At which strain along [111] under uniaxial stress does the mean nearest-neighbour distance of GaP (zinc blende) come to 2.3722 Å, within 0.0020 Å? Calculations with PBE, carried out in Quantum ESPRESSO, are used to answer this. Only the settings -2, -1, 0, +1 and +2 % are available for the runs.

At -2 %, the first calculation yields 2.3598 Å. With the value too low, the choice of the next setting follows from physics: stretching a crystal usually moves its atoms apart. The run at -1 % gives 2.3725 Å. This result is acceptable within the tolerance, which ends the search. By interpolation between the runs, a value of exactly 2.3722 Å corresponds to about -1.02 %.